Using PET-OMat-S in UPET, I search for the pressure that gives CaCO3 (Ama2) a lattice parameter c of 4.5775 Å, with a tolerance of 0.0100 Å. In this workflow I am limited to the settings 0, 2.5, 5 and 10 GPa.

The run at 0 GPa comes first and gives 4.6146 Å.

The value so far is too high. Since pressure usually shortens the lattice parameters, I moved to 2.5 GPa, which gave 4.5502 Å. Neither 0 GPa nor 2.5 GPa is close enough, although the target of 4.5775 Å lies between their results and no setting sits between them. The better of the two is 2.5 GPa at 4.5502 Å. Drawing a straight line between the two results, I estimate about 1.4 GPa.